# Matching a wanted band gap across crystals that contain cadmium

The search covers 12 crystals that contain cadmium and looks for a band gap of 1.20 eV, allowing 0.05 eV. Candidates are calculated singly with LDA, using VASP. The structures used here were relaxed beforehand with r2SCAN, a separate method from the one used for the properties. The table below gives the mean atomic mass of each candidate, which is available before the search begins.

| candidate | structure | mean atomic mass (u) |
|---|---|---|
| Cd2SeS | R-3m | 84.0 |
| ZnCd2Te3 | Pm | 112.2 |
| MgCdPb2N4 | I-4 | 75.9 |
| Cd3Se2S | P3m1 | 87.9 |
| CaMg2ZnCd2O6 | Cm | 39.6 |
| CaMg2ZnCd2Se6 | Cm | 71.1 |
| Cd2TeSe | Pmn2_1 | 107.8 |
| CdSn2Pb3S6 | Cmmm | 97.0 |
| CdCu2SnSe3S | Cm | 78.4 |
| CdPb2Te2Se | I4mm | 143.5 |
| Ba2CdGe2O7 | P-42_1m | 53.7 |
| CdZnS2 | P-4m2 | 60.5 |

In earlier results for crystals that contain cadmium, crystals whose mean atomic mass is higher mostly have a band gap that is smaller, which serves as a guide for the selection.

1. The first calculation, for CdPb2Te2Se, yields 0.00 eV.
2. The result falls short of the target, so the search moves to Cd2TeSe, whose mean atomic mass of 107.8 u is lower. It gives 0.17 eV.
3. With the last result too low, MgCdPb2N4 is chosen next for its lower mean atomic mass of 75.9 u. Its calculation gives 0.00 eV.
4. The result for MgCdPb2N4 moved away from the target, against the rule of thumb, which shows that mean atomic mass is not all that matters. The search continues. Since the result lies below the target, a crystal with a lower mean atomic mass is taken next: CaMg2ZnCd2O6, at 39.6 u, which gives 1.23 eV.

This crystal is therefore the one the search was looking for, and the search ends after four runs.